This entry records a search among 10 crystals of three elements for a minimum direct gap of 4.6 eV, within 0.1 eV. I run PBEsol in Quantum ESPRESSO 7.5 for one candidate at a time. I list the formation energy of each candidate here, as known from earlier calculations.

```json
[
  {"candidate": "Zr2SiN4", "structure": "Pm", "formation energy (eV/atom)": -1.24},
  {"candidate": "ScAlN2", "structure": "P4/nmm", "formation energy (eV/atom)": -1.65},
  {"candidate": "Tl3Cu5O4", "structure": "C2", "formation energy (eV/atom)": -0.44},
  {"candidate": "AlBN2", "structure": "C2", "formation energy (eV/atom)": -1.16},
  {"candidate": "Sc2Sn2O7", "structure": "C2/m", "formation energy (eV/atom)": -2.45},
  {"candidate": "NaSrAs", "structure": "half-Heusler", "formation energy (eV/atom)": -0.84},
  {"candidate": "ZnAl2Se4", "structure": "spinel", "formation energy (eV/atom)": -0.80},
  {"candidate": "AgAuS", "structure": "Cmcm", "formation energy (eV/atom)": 0.06},
  {"candidate": "Al4SiO8", "structure": "C2/m", "formation energy (eV/atom)": -3.01},
  {"candidate": "Nb2PbO6", "structure": "R3", "formation energy (eV/atom)": -2.43}
]
```

I rely on a trend seen in earlier results for crystals of three elements: those with a higher formation energy mostly have a smaller minimum direct gap. I start with Nb2PbO6, which gives 2.8 eV. Too low, so I move to a lower formation energy and pick Al4SiO8 (-3.01 eV/atom). The result is 4.6 eV. The result is close enough to 4.6 eV, which makes this the crystal I was after.